The task is to find out at which share of Lu replaced by In the density of LuAlO3 (R3c) equals 7.46 g/cm³, within 0.10 g/cm³, using calculations with r2SCAN in VASP 6.6.1. One practical point before we go on: calculations can be done only at 0, 25, 50, 75 and 100 %.

Our first run is at 25 %. It gives 7.75 g/cm³.

The result is too high, but a single run does not show which way to move. A second run at 0 % gives 8.32 g/cm³.

We went the wrong way with the last step, so we switch to the other side and run at 50 %. This gives 7.20 g/cm³.

Neither 25 % nor 50 % gets within the tolerance, even though the target of 7.46 g/cm³ lies between their results and no setting lies between them. We take 50 % as the closest, with 7.20 g/cm³. For a rough idea, a straight line between the two results meets the target at about 38 %.